**Screening films with (010) faces for a given ionisation energy**

The ionisation energy of 13 films with (010) faces is calculated one candidate after another with PBEsol in CP2K, until one is within 0.1 eV of 2.6 eV. Before the calculations, the structures were relaxed using r2SCAN.

The table below lists the band gap of each candidate, taken from earlier calculations.

| candidate | crystal structure | film | band gap (eV) |
|---|---|---|---|
| AlGa2InP4(010) | Cm | 5.9 Å | 1.2 |
| LiBO2(010) | P2_1/c | 10.9 Å | 5.3 |
| CuAgS(010) | Pnma | 7.9 Å | 1.6 |
| RbK2Cl3(010) | Immm | 9.5 Å | 4.9 |
| YCN(010) | C2/m | 5.6 Å | 0.3 |
| Ge2Sb2Te5(010) | Cm | 6.0 Å | 0.8 |
| AlGa2In2P5(010) | Cm | 7.9 Å | 1.3 |
| Ga4CdBi4S(010) | R3m | 8.9 Å | 0.5 |
| Sc2HfGeO7(010) | Cm | 13.2 Å | 3.9 |
| TaNbO5(010) | P2_1/m | 3.8 Å | 2.7 |
| HgP4(010) | P2_1/c | 10.4 Å | 0.4 |
| Al2In3As3P2(010) | Cm | 6.2 Å | 0.6 |
| MgHf2O5(010) | Cmcm | 10.3 Å | 3.5 |

For films with (010) faces, earlier results indicate that the ionisation energy is mostly higher when the band gap is larger. This rule guided the next choice.

The first candidate is LiBO2(010), with an ionisation energy of 6.5 eV. Too high a value calls for a smaller band gap. The next candidate, YCN(010) with 0.3 eV, gives 2.6 eV. The target is met by YCN(010), with a value of 2.6 eV.